## The share of O replaced by Si needed for a given lattice parameter a of Ta2O5 (Pmmn)

This section finds the share of O replaced by Si at which the lattice parameter a of Ta2O5 (Pmmn) comes to 3.80 Å, within 0.01 Å, using calculations with PET-OMat-S in UPET. Calculations are available only at 0, 2.5, 5 and 10 %.

The calculation at 5 %, the first in the series, gives 3.84 Å.

That is too high. To find out which way the value moves, a second run is made at 0 %, and it gives 3.87 Å.

By a linear estimate from the last two runs, the target lies at about 11.7 %. The closest setting that can be used is 10 %, and it gives 3.81 Å.

Since the value is now within the tolerance, no further runs are needed. The search took three runs in all.

The following table gives every run mentioned above, listed in the order they were made.

| share replaced (%) | a (Å) |
|---|---|
| 5 | 3.84 |
| 0 | 3.87 |
| 10 | 3.81 |